**Determination of the biaxial strain in the (0001) plane that yields a prescribed mean nearest-neighbour distance in Al5In2Sb2As5 (R3m)**

A sequence of runs with PBE in VASP is carried out to identify the biaxial strain in the (0001) plane at which the mean nearest-neighbour distance of Al5In2Sb2As5 (R3m) equals 2.536 Å within 0.001 Å. The settings considered here are restricted to -2, -1, 0, +1 and +2 %.

An initial run is made at +1 % and results in 2.531 Å.

It is known that stretching a crystal usually moves its atoms apart. With the current value too low, the calculation was therefore repeated at +2 %, which yielded 2.536 Å. The result is therefore sufficiently close to the target of 2.536 Å, and no further runs were needed.